**Screening crystals of space group P4/mmm for a target formation energy**

Target: a formation energy of -0.435 eV/atom within 0.100 eV/atom, among 13 crystals of space group P4/mmm. Each candidate is calculated in turn with SevenNet-l3i5 in SevenNet 0.13.0.

The table lists the mean nearest-neighbour distance of each candidate, as obtained in earlier calculations.

```
candidate	mean nearest-neighbour distance (Å)
Ba2HfPbO6	2.2877
BaSrZr2O6	2.2785
Na4SeS	2.8862
ZrHfGe2O6	2.1855
Ce3HfO8	2.3084
ZrHfSn2O6	2.2483
ZrHfPb2O6	2.2553
TiZn2SiO6	1.9439
InAuSe	2.8397
Sc2SnPbO6	2.2159
NbRu	2.7672
YCd4SbO4	2.3580
Al4CuRh	2.5385
```

The choice is guided by earlier results for crystals of space group P4/mmm: where the mean nearest-neighbour distance is larger, the formation energy is mostly higher as well.

The first candidate is Sc2SnPbO6, with a formation energy of -1.240 eV/atom. To bring the value up, YCd4SbO4 with a larger mean nearest-neighbour distance (2.3580 Å) is calculated next: -1.232 eV/atom. Too low, hence a larger mean nearest-neighbour distance. Al4CuRh, at 2.5385 Å, gives -0.442 eV/atom. The result is within the tolerance, and this crystal is the one sought.